Biaxial strain in the (010) plane as a handle on the mean nearest-neighbour distance of MgWO4 (P2/c)

What we want is the biaxial strain in the (010) plane at which MgWO4 (P2/c) has a mean nearest-neighbour distance of 1.879 Å, give or take 0.001 Å. To find it, we run PBEsol calculations in VASP 6.6.1. Our options for the calculation are -3, -2, -1 and 0 %. Any answer has to be one of these.

Starting with 0 %, the result is 1.882 Å. Here is the reasoning. The value is too high, and stretching a crystal usually moves its atoms apart. Following that, we pick −1 % and get 1.878 Å.

That is within the tolerance, so we stop. If we interpolate between the runs, we'd hit exactly 1.879 Å at roughly −0.75 %.